Which of 11 crystals with the cubic perovskite structure has a minimum direct gap of 7.70 eV, within 0.10 eV? Minimum direct gap is calculated for one candidate at a time with TPSS in VASP 6.6.1.

Each candidate is listed with its known mean atomic mass.

```
candidate  mean atomic mass (u)
BaZrO3                       55
KGeI3                        98
CsPbBr3                     116
CsPbI3                      144
KMgF3                        24
LaAlO3                       43
LuYO3                        62
KHgF3                        59
CaTiO3                       27
PbTiO3                       61
SrHfO3                       63
```

For crystals with the cubic perovskite structure, earlier results indicate that the minimum direct gap is mostly smaller where the mean atomic mass is higher. Candidates are selected accordingly.

CsPbBr3 is calculated first. Result: 1.93 eV. This is too low, so a crystal with a lower mean atomic mass is next: KMgF3, with 24 u. It gives 7.75 eV. This crystal is the one that was looked for.